This brief seeks the biaxial strain in the (11-20) plane that brings the mean nearest-neighbour distance of MgSiO3 (R-3) to 1.782 Å within 0.002 Å, using HSE06 in VASP. No settings other than -3, -1.5, 0, +1.5 and +3 % are available for calculation.

The search starts at 0 %, which gives 1.808 Å.

So far the value is too high. It is known that stretching a crystal usually moves its atoms apart. Accordingly, -3 % is tried next and gives 1.783 Å.

That meets the target of 1.782 Å within the tolerance, and the search stops after two runs.